Among 11 crystals of space group P2/m, one with a shear modulus of 73 GPa to within 6 GPa is sought. Candidates are calculated one after another, using PET-MAD-S 1.6 in UPET.

For each candidate, the volume per atom from earlier calculations is given in the following table.

| candidate | volume per atom (Å³) |
|---|---|
| MgNbMo2 | 16.8 |
| KSc2AgTe4 | 29.8 |
| GaAgB4C4 | 10.2 |
| NaLiSn4As4 | 24.7 |
| ZrHf2N2 | 14.1 |
| TaW2MoSi8 | 13.5 |
| Cd4Te2SeS | 24.8 |
| Cs5RbBr6 | 39.6 |
| La4H2N3F | 17.1 |
| InAgB4C4 | 10.8 |
| Ti6CN5 | 9.7 |

Earlier results for crystals of space group P2/m show that those with a larger volume per atom mostly have a lower shear modulus. This guides the choice of candidates.

The first candidate is NaLiSn4As4, with a calculated shear modulus of 19 GPa. As the result lies below the target, ZrHf2N2 is chosen next for its smaller volume per atom of 14.1 Å³. It yields 101 GPa. A linear estimate from the last two results puts the target near a volume per atom of 17.7 Å³. The nearest remaining candidate is La4H2N3F (17.1 Å³), which yields 28 GPa. A straight line through the last two results places the target at a volume per atom of about 15.3 Å³. Of the remaining candidates, MgNbMo2 comes closest, at 16.8 Å³, and gives 69 GPa. This lies within the tolerance, which identifies this crystal as the one sought.